### Finding the share of Hf replaced by Zr that gives Hf3Te2Se2S2 (C2) the density we want

We want the share of Hf replaced by Zr at which the density of Hf3Te2Se2S2 (C2) reaches 5.997 g/cm³, within 0.100 g/cm³, and we find it with r2SCAN+D3(BJ) calculations in VASP. The runs are limited to 0, 33.3, 66.7 and 100 %, and nothing in between.

Our first try is at 0 %, and it comes out at 6.970 g/cm³.

Starting at an end of the range, we get a value that is too high. That leaves one direction to search in. 33.3 % comes next and gives 6.344 g/cm³.

A straight line through our last two results says about 52 %. We pick 66.7 %, the setting nearest to it, and get 5.716 g/cm³.

We end up stuck between 33.3 % and 66.7 %. They are neighbours, and 5.997 g/cm³ lies between their results, yet neither is within the tolerance. 66.7 % comes closest with 5.716 g/cm³. A straight line between the two puts the target at roughly 52 %.

The table below lists every run from above, in the order we ran them.

| share replaced (%) | density (g/cm³) |
|---|---|
| 0 | 6.970 |
| 33.3 | 6.344 |
| 66.7 | 5.716 |